Question: at which biaxial strain in the (0001) plane does the volume per atom of GaIn2P3 (P3m1) reach 24.921 Å³, within 0.060 Å³? The answer is obtained from PBE calculations in VASP 6.6.1. Calculations are available only at -1, 0, +1 and +2 %.

Starting at 0 %, the value obtained is 24.573 Å³.
It is known that stretching a crystal usually gives it more volume. As the value so far is too low, the search continued with +2 %. The result was 25.310 Å³.
The straight line through the previous two results meets the target at roughly +0.9 %, so the next run is at +1 %, the closest setting available. It gives 24.939 Å³.
This is within the tolerance of the target, and the search ends.